A screen of crystals that contain selenium for a chosen transverse speed of sound

To find a crystal among 9 crystals that contain selenium with a transverse speed of sound of 2.488 km/s to within 0.050 km/s, sequential HSE06 calculations were carried out in VASP.

The mean atomic mass, already known for every candidate, is listed in the following table.

| candidate | mean atomic mass (u) |
|---|---|
| Al2CuAuSe4 (I-4) | 78.80 |
| CaMgInAgSe4 (I-4) | 75.37 |
| Mg4Se3S (P-43m) | 45.77 |
| Cd4TeSeS2 (I-4) | 90.04 |
| AlCuSe2 (I-42d) | 62.12 |
| Ag2Se (Pn-3m) | 98.24 |
| Al4SeCN2 (I-42m) | 28.37 |
| Ga2SiSe (I-42d) | 61.63 |
| GaAgSe2 (I-42d) | 83.88 |

Previous results on crystals that contain selenium showed the mean atomic mass and the transverse speed of sound mostly moving in opposite directions, those with a higher mean atomic mass having a lower transverse speed of sound. This guided the search.

We began with CaMgInAgSe4, which gave 1.591 km/s.

As the result was too low, AlCuSe2 followed, with a lower mean atomic mass of 62.12 u. It gave 2.522 km/s.

This value fell within the tolerance, so the crystal was accepted and the search was concluded.